Which of 8 crystals with the Heusler structure that contain iridium has a formation energy of −0.74 eV/atom, within 0.03 eV/atom, is determined by calculating the formation energy of one candidate at a time with PET-OMat-S in UPET 0.3.1.

The mean atomic mass of each candidate is already known and is listed below.

| candidate | mean atomic mass (u) |
|---|---|
| Al2CoIr | 76 |
| NbCo2Ir | 101 |
| TaAgIr2 | 168 |
| FeIr2Sn | 140 |
| LiIn2Ir | 107 |
| LiAl2Ir | 63 |
| GaCu2Ir | 97 |
| LiGa2Ir | 85 |

For crystals with the Heusler structure that contain iridium, earlier results indicate that the formation energy is mostly higher where the mean atomic mass is higher. This trend is used to select the next candidate. LiGa2Ir is calculated first. Its formation energy is −0.50 eV/atom. This is above the target, so a crystal with a lower mean atomic mass is taken next: LiAl2Ir, with a mean atomic mass of 63 u. It gives −0.74 eV/atom. This meets the target within the tolerance, and the crystal sought is thus identified.